The task is to find, among 9 crystals that contain titanium, a crystal with a volume per atom of 11.3 Å³ give or take 0.2 Å³. We work through the candidates one by one, using revPBE in SIESTA.

The mean atomic mass of the candidates is already available and is listed here.

```
candidate   structure  mean atomic mass (u)
TiSi3O8          P2/m                    22
TiWO4            Cmmm                    49
HfTiSi2Ge2         P2                    71
Li2TiWO6         P4/m                    34
Ti3TaSi4         Pmmm                    55
TiPdSi           F222                    61
TiZn        CsCl type                    57
TiPtSi           F222                    90
Hf3TiO8         I-42m                    59
```

Among crystals that contain titanium, a higher mean atomic mass usually goes with a larger volume per atom, according to earlier results. This helps us decide which candidate to try next.

We begin with Ti3TaSi4, which gives 15.3 Å³. That is too high, so next we take a crystal with a lower mean atomic mass: TiSi3O8, whose mean atomic mass is 22 u. It gives 8.8 Å³. From a straight line through the previous two results, the target should sit at a mean atomic mass near 35 u. The best match left is Li2TiWO6, whose mean atomic mass is 34 u, and it gives 11.0 Å³. That is too low, so next we take a crystal with a higher mean atomic mass: TiWO4, whose mean atomic mass is 49 u. It gives 11.2 Å³. So this crystal is the one we were searching for, and we can stop here.